Worked exercise: from a list of 11 crystals of three elements, identify one with a longitudinal speed of sound of 4.0 km/s, give or take 0.1 km/s. The calculations use rSCAN in GPAW and are done one by one.

We begin with the mean nearest-neighbour distance of each candidate, known from previous calculations and set out below.

```
candidate     structure  mean nearest-neighbour distance (Å)
LiZnAs     half-Heusler                                 2.56
NaLiS      half-Heusler                                 2.68
TiNiSn     half-Heusler                                 2.55
Al4AsP3           I-42m                                 2.38
NaLi3I4           Pm-3m                                 3.08
TiNiGe     half-Heusler                                 2.43
LiZnP      half-Heusler                                 2.47
Sr3PbO            Pm-3m                                 2.80
CsLiSe           P4/nmm                                 3.00
RbKTe      half-Heusler                                 3.63
TiPdGe     half-Heusler                                 2.56
```

Previous results for crystals of three elements suggest that a larger mean nearest-neighbour distance generally accompanies a lower longitudinal speed of sound. The choice of candidate is guided by this.

For the first candidate, TiPdGe, we obtain a longitudinal speed of sound of 5.5 km/s. That is too high, so we turn to a crystal with a larger mean nearest-neighbour distance: Sr3PbO, whose mean nearest-neighbour distance is 2.80 Å. It gives 4.0 km/s. So this is the crystal we were seeking, and no further candidates need be examined.